For Si3Ge3N8 (P3), runs with PET-OMAD-S in UPET 0.3.1 search for the biaxial strain in the (11-20) plane that brings the volume per atom to 11.727 Å³, within 0.020 Å³. Sampling is restricted to 0, +1, +2 and +3 %, with nothing in between.

The search begins at +1 %, with a result of 11.592 Å³.

Next is +2 %, chosen because stretching a crystal usually gives it more volume and the value so far is too low. It gives 11.739 Å³. The target of 11.727 Å³ is met within the tolerance, and the search is complete after two runs.